This record asks which of 10 crystals that contain zirconium has a formation energy of −3.518 eV/atom, to within 0.090 eV/atom. The formation energy is calculated for one candidate at a time with PBEsol in GPAW. Each candidate's mean atomic mass, known in advance, is as follows.

```json
[
  {"candidate": "ScZrHf3AlN2 (P3m1)", "mean atomic mass (u)": 91},
  {"candidate": "ZrWO5 (Pmn2_1)", "mean atomic mass (u)": 51},
  {"candidate": "ZrMo2Si2 (I4/mmm)", "mean atomic mass (u)": 68},
  {"candidate": "ZrHfAlPt (F-43m)", "mean atomic mass (u)": 123},
  {"candidate": "ZrTa5Au2 (P-4m2)", "mean atomic mass (u)": 174},
  {"candidate": "ZrHfC2 (Imma)", "mean atomic mass (u)": 73},
  {"candidate": "ZrTiNi4Si4 (Cmmm)", "mean atomic mass (u)": 49},
  {"candidate": "KZr2BiO6 (P4/mmm)", "mean atomic mass (u)": 53},
  {"candidate": "Zr3HfO8 (P2)", "mean atomic mass (u)": 48},
  {"candidate": "ZrNbN2 (P4/mmm)", "mean atomic mass (u)": 53}
]
```

For crystals that contain zirconium, earlier results link a higher mean atomic mass to a higher formation energy in most cases, so candidates were chosen with this in mind. First candidate: ZrHfAlPt, −0.374 eV/atom. With the result too high, the next choice is ZrTiNi4Si4, which has a lower mean atomic mass (49 u). The calculation gives −0.787 eV/atom. As the result exceeds the target, the next candidate has a lower mean atomic mass. Zr3HfO8 (48 u) yields −3.505 eV/atom. The result lies within the tolerance, which makes this the crystal being looked for.